The biaxial strain in the (001) plane is sought at which MgGa2O4 (spinel) has a volume per atom of 10.19 Å³, to within 0.01 Å³. The volume per atom is calculated with PBEsol using VASP. Calculations are available only at the following settings: -3, -2, -1 and 0 %.

The search starts at 0 %, with a result of 10.45 Å³. It is known that stretching a crystal usually gives it more volume. As the value was too high, the search moved to −1 %, and the result was 10.37 Å³.

A linear estimate based on the last two runs points to about −3.2 %, and the nearest available setting, −3 %, yields 10.19 Å³. The deviation from the target is within the tolerance. The search therefore ends.